We have 14 crystals of four elements, and we want to find one with an effective electron mass of 0.21 mₑ, within 0.02 mₑ. The effective electron mass is calculated with PBE+D3 in CP2K, one candidate at a time. Before these calculations, the crystal structures had been relaxed with PBE. For each candidate, the band gap is already known from earlier calculations. The table that follows lists them.

<table>
<tr><th>candidate</th><th>structure</th><th>band gap (eV)</th></tr>
<tr><td>Mg2ZnCdO4</td><td>I4/mmm</td><td>0.478</td></tr>
<tr><td>Li2Ag2BrCl3</td><td>Pmm2</td><td>2.033</td></tr>
<tr><td>ZnHgPbTe3</td><td>P3m1</td><td>0.522</td></tr>
<tr><td>Zn2Cd2TeSe3</td><td>Fmm2</td><td>0.582</td></tr>
<tr><td>Li4SiGeS6</td><td>Cm</td><td>2.305</td></tr>
<tr><td>Al2Ga3InN6</td><td>Cm</td><td>1.618</td></tr>
<tr><td>SrSn2PbO6</td><td>I-42m</td><td>1.234</td></tr>
<tr><td>Al3GaIn2As6</td><td>Cm</td><td>0.498</td></tr>
<tr><td>Mg2Zn5Te6S</td><td>R3m</td><td>0.670</td></tr>
<tr><td>Bi3SbTe5Se</td><td>Cm</td><td>0.512</td></tr>
<tr><td>Li2ZnCdP2</td><td>R3m</td><td>0.842</td></tr>
<tr><td>LiGaAsI</td><td>R3m</td><td>0.669</td></tr>
<tr><td>Mg2ZnCdO4</td><td>Imm2</td><td>0.624</td></tr>
<tr><td>Al2Ga2Sb3As</td><td>C2</td><td>0.310</td></tr>
</table>

Let us use what is already known about crystals of four elements. For these crystals, earlier results show that a larger band gap mostly comes with a larger effective electron mass, and this helps us decide which candidate to try.

We start with Li4SiGeS6, whose effective electron mass comes out as 0.90 mₑ.

Since the value exceeds the target, the next candidate should have a smaller band gap. The calculation for Mg2ZnCdO4 (I4/mmm), whose band gap is 0.478 eV, gives 0.22 mₑ.

That is within the tolerance, which means we have found the crystal we wanted.